We had 11 crystals of four elements and wanted one with a band gap of 2.15 eV, give or take 0.10 eV. Each candidate took its own PBE calculation in ABINIT, one after the other. Here is the formation energy for each candidate, as known from earlier calculations.

| candidate | structure | formation energy (eV/atom) |
|---|---|---|
| ZrHfTi2O8 | I-4 | -3.21 |
| AlGaInN3 | Cm | -0.53 |
| Li3AlGa2O6 | P31m | -2.03 |
| CaTi2PbO6 | I-42m | -2.68 |
| Sr2TaAlO6 | Fm-3m | -3.06 |
| YSc6InN8 | C2/m | -1.58 |
| SrTi2PbO6 | Pmm2 | -2.72 |
| Ba3Ti4PbO12 | I4mm | -2.89 |
| NaLi2Rh3O6 | C2/m | -1.15 |
| SiGeSn2O8 | Cmmm | -1.72 |
| Ti4ZnGeC2 | P-6m2 | -0.72 |

Earlier results for crystals of four elements showed that those with a higher formation energy mostly had a smaller band gap. We used that to guide the choice.

We started with CaTi2PbO6, which gave 1.96 eV. To bring the value up, the next pick had a lower formation energy. It was Ba3Ti4PbO12, whose formation energy was -2.89 eV/atom, and the result was 2.03 eV. That was too low, so the next crystal had a lower formation energy. It was Sr2TaAlO6, with -3.06 eV/atom, and it gave 3.70 eV. We stopped the search without a match. Going by the rule that guided it and what we had already computed, the formation energy had to land between -3.06 eV/atom and -2.89 eV/atom to reach 2.15 eV. No candidate we hadn't tried yet sat in that window. Of everything we ran, Ba3Ti4PbO12 came closest, with 2.03 eV.